## Search for a target change in volume per atom among point defects in crystals that contain arsenic

Using PBEsol in VASP 6.6.1, I went through 8 point defects in crystals that contain arsenic one at a time to find one with a change in volume per atom of 0.26 %, allowing 0.04 %.

I started from the distance to the site's neighbours values that earlier calculations had produced for the candidates:

| candidate | crystal structure | defect | mean distance to neighbours (Å) |
|---|---|---|---|
| BaRh2As2 | I4/mmm | 10% Pt | 2.507 |
| Al2Ga3As2P3 | R3m | Zn-doped, cell of 30 atoms | 2.407 |
| Al3InAs3P | Cm | Cd-doped, cell of 32 atoms | 2.591 |
| Ga2SbAs | P-4m2 | Si-doped, cell of 32 atoms | 2.412 |
| BaRu2As2 | I4/mmm | 25% Cr | 2.420 |
| CaHfAs2 | R-3m | Sc-doped, −0.5% biaxial strain in the (0001) plane, cell of 28 atoms | 2.727 |
| Al5Sb2As2P | Cm | Te-doped, cell of 30 atoms | 2.719 |
| AlAs | zinc blende | C-doped, cell of 32 atoms | 1.993 |

For point defects in crystals that contain arsenic, a larger distance to the site's neighbours had mostly gone with a larger change in volume per atom in earlier results. I chose candidates with that in mind. The search began with Zn-doped Al2Ga3As2P3, for which I got -0.32 %. The result was below the target, so the next candidate needed a larger distance to the site's neighbours. I chose BaRh2As2 with 10% Pt (2.507 Å), which gave 0.27 %. That was within the tolerance of the target, so this crystal was the one I was looking for.